Setting the density of ZrNbCN (R3m) by pressure

At which pressure does the density of ZrNbCN (R3m) reach 7.51 g/cm³, within 0.01 g/cm³? Calculations with MACE-MPA-0 in MACE are used to find out. The available settings are limited to 0, 2.5, 5 and 10 GPa.

At 2.5 GPa, the first result is 7.45 g/cm³.

5 GPa comes next, because the value is too low and pressure raises the density. This run gives 7.51 g/cm³.

This is close enough to 7.51 g/cm³, and the search ends.